We look for the pressure at which InN (wurtzite) has a maximum zone-centre phonon frequency without LO shift of 594.00 cm⁻¹, within 1.00 cm⁻¹, and run PET-MAD-S 1.6 calculations in UPET 0.3.1 to find it. We pick the answer from 0, 1.5, 3 and 4.5 GPa, because those are the only settings we can run.

We begin with 0 GPa, which gives 571.17 cm⁻¹. We begin at the edge of the range and get a value that is too low. This leaves one direction open, so we continue with 1.5 GPa and obtain 579.19 cm⁻¹. From the last two runs, a linear estimate gives about 4.3 GPa. The nearest setting we can use is 4.5 GPa, and it gives 594.23 cm⁻¹. We reach the target with 4.5 GPa, which gives 594.23 cm⁻¹.